At which share of Si replaced by Ga does the lattice parameter b of PtIrSi2 (P2_1/m) reach 3.487 Å, within 0.005 Å? Calculations with PBE in VASP 6.6.1 answer this. No settings other than 0, 6.25, 12.5 and 25 % are available for runs.

The search starts at 12.5 %, with a result of 3.526 Å. Too high. With one run the direction is unknown, so a second run is made at 6.25 %: 3.557 Å. A straight line through the last two runs reaches the target at about 20.4 %. The nearest available setting, 25 %, gives 3.485 Å. The result is within the tolerance, and the search stops.